Using UPET and PET-MAD-S 1.6, the density of 12 crystals that contain germanium is calculated one candidate at a time until a value of 3.8 g/cm³ within 0.2 g/cm³ is found. The mean atomic mass is already known for each candidate and is listed below.

\begin{tabular}{lrr}
\hline
candidate & structure & mean atomic mass (u) \\
\hline
SiGeO4 & Pmmm & 27.45 \\
SiGe2C & P3m1 & 46.34 \\
Hf5GeN8 & Pm & 76.94 \\
ScGaGeS4 & I-4m2 & 45.08 \\
CoGe & P2\_13 & 65.78 \\
Pd2SiGe & Pmn2\_1 & 78.39 \\
Si9Ge2PbC12 & P3m1 & 31.22 \\
Pd6SiGe2 & P-62m & 90.21 \\
VMoGe4 & Cmmm & 72.90 \\
CoIrGe & P6\_3/mmc & 107.93 \\
Ba2ZnGe2O7 & P-42\_1m & 49.77 \\
TiPtGe2 & Pmn2\_1 & 97.05 \\
\hline
\end{tabular}

For crystals that contain germanium, earlier results indicate that the density is mostly higher where the mean atomic mass is higher. Candidates are chosen accordingly. The first candidate is Pd2SiGe, with a calculated density of 8.4 g/cm³. As the last value lies above the target, ScGaGeS4, with a lower mean atomic mass of 45.08 u, follows. It yields 3.8 g/cm³. This crystal is therefore the one sought, and the search ends after two runs.